Which strain along [110] under uniaxial stress gives CuBSe2 (I-42d) a volume per atom of 17.13 Å³, to a tolerance of 0.02 Å³? Runs with PET-MAD-S 1.6 in UPET 0.3.1 settle the question. Only the settings -3, -1.5, 0, +1.5 and +3 % may be used for the runs.

Starting at 0 %, one obtains 16.92 Å³. The search has so far produced a value that is too low. Because stretching a crystal usually gives it more volume, it proceeds to +1.5 %, where the result is 17.03 Å³. A straight line through the last two runs reaches the target at about +2.9 %. The nearest available setting, +3 %, gives 17.14 Å³. This falls within the tolerance of the target, so the search ends.